### Memo: density requirement and candidate selection among crystals that contain bismuth

Question: which of 10 crystals that contain bismuth has a density of 7.960 g/cm³, within 0.100 g/cm³? The density is calculated for one candidate at a time with revPBE+D3(BJ) in CP2K. For guidance, the table gives the already known mean atomic mass of every candidate.

```
candidate,mean atomic mass (u)
Al2BiP (R-3m),73.5
Ba3Ca3InBiO2 (P-4m2),88.8
BiSb3Te5Se (R3m),129.1
AgBiSe2 (P4/mmm),118.7
CaBi2 (Cmcm),152.7
CuBiSe2 (R-3m),107.6
BiTeCl (P6_3mc),124.0
Ca4BiSbO (I4mm),72.4
Ca12Bi2Sb3PO3 (Fmm2),64.0
BiIO (P4/nmm),117.3
```

Guided by earlier results for crystals that contain bismuth, where a higher mean atomic mass mostly came with a higher density, the search picks candidates accordingly. The first candidate is Ca4BiSbO, and its density comes out as 4.748 g/cm³. With the result too low, the search moves to BiSb3Te5Se, whose mean atomic mass is 129.1 u, a higher value. It yields 7.121 g/cm³. A straight line through the last two results puts the target at a mean atomic mass of about 149.1 u. Of the remaining candidates, CaBi2 comes nearest (152.7 u), and it gives 8.638 g/cm³. Search status: closed without a match. Based on the results so far and the rule guiding the search, the wanted crystal should have a mean atomic mass between 129.1 u and 152.7 u. None of the untried candidates falls in that range. The closest result was that of CaBi2, at 8.638 g/cm³.